We looked for a crystal with an electron affinity of 4.052 eV, give or take 0.060 eV, among 9 films with (110) faces that contain bismuth. Candidates were calculated one by one with r2SCAN in VASP.

The band gap of every candidate is already known from earlier calculations:

| candidate | crystal structure | film | band gap (eV) |
|---|---|---|---|
| Na3Bi(110) | Fm-3m | 16.1 Å | 0.2 |
| NbBiO4(110) | Cmc2_1 | 7.6 Å | 2.9 |
| BiVO4(110) | I4_1/amd | 5.2 Å | 3.6 |
| BiAsSe(110) | Pnma | 7.0 Å | 0.5 |
| CdSiBi2(110) | I-42d | 4.6 Å | 0.5 |
| Ca2AuBi(110) | Heusler | 5.3 Å | 0.4 |
| LaBiTe2O(110) | P4/nmm | 8.5 Å | 0.6 |
| Ba2FeBiO6(110) | Fm-3m | 5.8 Å | 1.1 |
| CsNa2Bi(110) | Heusler | 5.7 Å | 0.4 |

Since earlier results for films with (110) faces that contain bismuth show a larger band gap mostly going with a larger electron affinity, the search follows that pattern when choosing candidates.

A first calculation for Na3Bi(110) gives an electron affinity of 3.206 eV. Too low. We move to a larger band gap and try Ba2FeBiO6(110) (1.1 eV), which gives 4.376 eV. Going by a linear estimate through the last two results, the target needs a band gap of about 0.9 eV. Next is LaBiTe2O(110), closest at 0.6 eV, which gives 3.966 eV. After three runs, the search ends without a match. Going by the results so far and the rule behind the search, the crystal we want should have a band gap between 0.6 eV and 1.1 eV, but none of the untried candidates falls in that range. The nearest result was LaBiTe2O(110)'s, at 3.966 eV.